The biaxial strain in the (0001) plane is varied until the calculated density of Li2NbBiO6 (R-3) comes within 0.01 g/cm³ of 5.75 g/cm³. All runs use PBE in SIESTA 5.4.2. Results may be obtained at -1, -0.5, 0, +0.5 and +1 %, but not at intermediate or other settings.

Starting at +0.5 %, the calculation gives 5.69 g/cm³. At this stage the result was too low. It is known that stretching a crystal usually lowers its density. Accordingly, the search moved to 0 %, where the calculated value was 5.72 g/cm³. The straight line through the two most recent points crosses the target at about −0.50 %. A run at −0.5 %, the nearest available setting, gives 5.75 g/cm³. This satisfies the tolerance. In total the search comprised three runs.